Task: find the strain along [11-20] under uniaxial stress at which the band gap of AlN (wurtzite) reaches 5.468 eV within 0.009 eV, using HSE06@PBE calculations in GPAW 26.7.0. All structures had been relaxed with PBEsol first. Runs are possible only at -0.75, 0, +0.75 and +1.5 %.

The first run, at -0.75 %, gives 5.583 eV.

Since the first run, at an end setting, already gave a value that is too high, only one side is left. Next: +0.75 %, giving 5.468 eV. This is within the tolerance of the target, so the search ends.